The question is which of these 11 crystals that contain sodium has an elastic constant C33 of 247.3 GPa, within 10.0 GPa. The elastic constant C33 is calculated with PBE in VASP, one candidate at a time. Here is the formation energy of each candidate, taken from earlier calculations:

| candidate | formation energy (eV/atom) |
|---|---|
| Na2TaNbO6 (P4/mmm) | −2.59 |
| Na4BrCl3 (I4/mmm) | −1.78 |
| NaAgCl2 (R-3m) | −1.13 |
| NaLaAsI (P4/mmm) | −1.27 |
| Na3I2Cl (P-3m1) | −1.50 |
| NaLiTa2O4 (P-3m1) | −2.30 |
| BaNaGaF6 (P312) | −3.12 |
| NaInSe (P4/mmm) | −0.47 |
| NaLiLa2Se4 (P4/mmm) | −1.67 |
| RbNaTa2O6 (P4/mmm) | −2.61 |
| NaS (P-62m) | −0.83 |

Earlier results for crystals that contain sodium show that those with a higher formation energy mostly have a lower elastic constant C33. That guides the choice of the next candidate.

Starting with NaAgCl2, the calculated elastic constant C33 is 41.4 GPa.

That is too low, so the next pick has a lower formation energy: NaLiTa2O4, with −2.30 eV/atom. It gives 249.0 GPa.

That is within the tolerance, so this crystal is the one being looked for.